The aim is to find, among 12 crystals that contain arsenic, a crystal whose mean nearest-neighbour distance comes to 2.54 Å within 0.03 Å. The mean nearest-neighbour distance of one candidate at a time is calculated with SevenNet-l3i5 in SevenNet 0.13.0.

The known mean atomic masses of the candidates are given in the table that follows.

```
candidate              mean atomic mass (u)
B3AsP2 (Cmc2_1)                          28
ZnSiAs2 (Ama2)                           61
Ca6As2I2Br3Cl (P-4m2)                    66
Sc2AlGaAs4 (Amm2)                        61
Al2AsP (P3m1)                            40
Ga4Sb3As (P-43m)                         90
AlInAs2 (P-4m2)                          73
GaTlAsP (R3m)                            95
GaAs3N4 (P3m1)                           44
Al5AsP4 (Imm2)                           33
Li2SbAsO6 (R-3)                          31
Al2GaInSb2As2 (C2)                       79
```

Earlier results for crystals that contain arsenic show that those with a higher mean atomic mass mostly have a larger mean nearest-neighbour distance, and this guided the choice of candidates. Calculating Li2SbAsO6 first yields a mean nearest-neighbour distance of 1.93 Å. The result is too low. A crystal with a higher mean atomic mass is chosen next, namely Al2GaInSb2As2, with 79 u, and the calculation gives 2.58 Å. From a straight line through the previous two points, the target should correspond to a mean atomic mass of about 76 u. The candidate nearest to this is AlInAs2, with 73 u, which gives 2.55 Å. This crystal is therefore the one the search was looking for, found after three runs.